### Finding the share of Pd replaced by Ir that gives Pd3PtSi2Ge2 (Pm) a chosen volume per atom

The task is to find the share of Pd replaced by Ir at which the volume per atom of Pd3PtSi2Ge2 (Pm) reaches 15.670 Å³, within 0.010 Å³. Calculations with MACE-MPA-0 in MACE 0.3.16 answer it. Settings are fixed in advance. They are 0, 33.3, 66.7 and 100 %, and runs are possible at these only.

A first calculation at 33.3 % gives 15.620 Å³.

Too low so far. To find the direction, the next run is at 66.7 %. The result is 15.484 Å³.

The last step went the wrong way. The next run is at 0 %, on the other side. It gives 15.664 Å³.

The result meets the target of 15.670 Å³ within the tolerance. The search stops after three runs.